At which biaxial strain in the (0001) plane does the density of BePdF6 (R-3) come to 4.589 g/cm³, within 0.010 g/cm³? We answer this with PBE calculations in Quantum ESPRESSO. Calculations are available only at -3.6, -2.4, -1.2 and 0 %.

The calculation at 0 %, the starting point, gives 4.434 g/cm³. The value so far is too low. Since stretching a crystal usually lowers its density, the next run used −1.2 %, which gave 4.508 g/cm³. A straight line through the two most recent points meets the target near −2.5 %. The run at −2.4 %, the nearest possible setting, yields 4.585 g/cm³. With this, the search for 4.589 g/cm³ is complete after three runs.